For MgZn2CdS4 (Amm2), the biaxial strain in the (010) plane required for a density of 3.660 g/cm³ within 0.010 g/cm³ is located by successive r2SCAN runs in VASP. Calculations are available only at the following settings: 0, +1.2, +2.4 and +3.6 %.

Starting at +2.4 %, the calculation returns 3.681 g/cm³. The current value is too high. Since stretching a crystal usually lowers its density, the next run uses +3.6 % and gives 3.626 g/cm³. Neither +2.4 % nor +3.6 %, two neighbouring settings whose results enclose the target of 3.660 g/cm³, comes within the tolerance. +2.4 % is closest, with 3.681 g/cm³. By linear interpolation, the target would be reached at about +2.9 %.